Among 14 crystals that contain chromium, the one with a net spin moment per atom of 1.214 μB, within 0.030 μB, is sought. The net spin moment per atom is calculated for one candidate at a time, with PBE in GPAW 26.7.0. Earlier work provides volume per atom for each candidate, as listed in the following table.

| candidate | volume per atom (Å³) |
|---|---|
| NbCr2C3 (P-3m1) | 9.56 |
| ZnCr2S4 (spinel) | 18.03 |
| Cr2CuS4 (C2/m) | 15.39 |
| TiCrCN (Pmmm) | 9.44 |
| Ta2CrN3 (Immm) | 10.24 |
| CrRuN2 (P3m1) | 10.98 |
| NaCrTeS4 (P2/m) | 23.82 |
| Cr3Co3Bi2 (P-6m2) | 15.24 |
| CrAgSe2 (R-3m) | 20.09 |
| CrAgS2 (R3m) | 18.44 |
| CrGeTe2 (Pnnm) | 25.47 |
| LiCrAsBr (P3m1) | 19.53 |
| Cr2Te3 (R-3) | 25.15 |
| Nb2CrN3 (Immm) | 10.17 |

For crystals that contain chromium, earlier results indicate that volume per atom and net spin moment per atom mostly rise together. The candidates are chosen with this in mind.

The search begins with CrAgS2. It gives 0.750 μB. The value is too low. The next candidate, Cr2Te3, has a larger volume per atom (25.15 Å³). For it, 1.213 μB is obtained. This is the crystal that was looked for, and the search ends.